Among 13 crystals that contain hafnium, one with a minimum direct gap of 3.21 eV, within 0.10 eV, is to be found. Candidates are calculated one by one with PBE in VASP.

Earlier calculations give the formation energy of each candidate, listed in the table below.

```json
[
  {"candidate": "Ba3ZrHfSnO9", "structure": "Amm2", "formation energy (eV/atom)": -2.961},
  {"candidate": "Sc2HfPbO6", "structure": "Pmn2_1", "formation energy (eV/atom)": -2.987},
  {"candidate": "HfSnO4", "structure": "P2_1/c", "formation energy (eV/atom)": -2.567},
  {"candidate": "Mg2HfSnO6", "structure": "I4/m", "formation energy (eV/atom)": -2.321},
  {"candidate": "HfSi2GeO8", "structure": "Pmmm", "formation energy (eV/atom)": -2.408},
  {"candidate": "HfTiSi8C10", "structure": "Cm", "formation energy (eV/atom)": -0.167},
  {"candidate": "Hf2Pt2SeS7", "structure": "Cm", "formation energy (eV/atom)": -0.877},
  {"candidate": "HfSiO4", "structure": "F-43m", "formation energy (eV/atom)": -3.092},
  {"candidate": "ZrHfSi8C10", "structure": "Cm", "formation energy (eV/atom)": -0.142},
  {"candidate": "Li2HfWO6", "structure": "R3", "formation energy (eV/atom)": -2.621},
  {"candidate": "HfGe2SnO6", "structure": "P4/mmm", "formation energy (eV/atom)": -1.593},
  {"candidate": "ZrHf3O8", "structure": "P4/mmm", "formation energy (eV/atom)": -3.456},
  {"candidate": "Mg2ZrHfS6", "structure": "R3", "formation energy (eV/atom)": -1.470}
]
```

Since earlier results for crystals that contain hafnium show the minimum direct gap mostly falling as the formation energy rises, we choose candidates with this in mind.

The first candidate is Hf2Pt2SeS7, and its minimum direct gap comes out as 0.83 eV. Since the value is too low, we look for a lower formation energy. Sc2HfPbO6, at -2.987 eV/atom, gives 3.15 eV. This crystal meets the requirement, and we stop here after two runs.